We seek the share of Hg replaced by Cd at which HgS (zinc blende) has a transverse speed of sound of 1.60 km/s, to within 0.03 km/s, and we use PET-OMAD-S in UPET to find it. Our calculations admit no settings other than 0, 25, 50, 75 and 100 %.

The first run, at 25 %, gives 1.46 km/s. The result lies below the target. Since a single run does not show the direction, we try 50 % next and obtain 1.59 km/s. The result is close enough to the target of 1.60 km/s, so no further run is needed.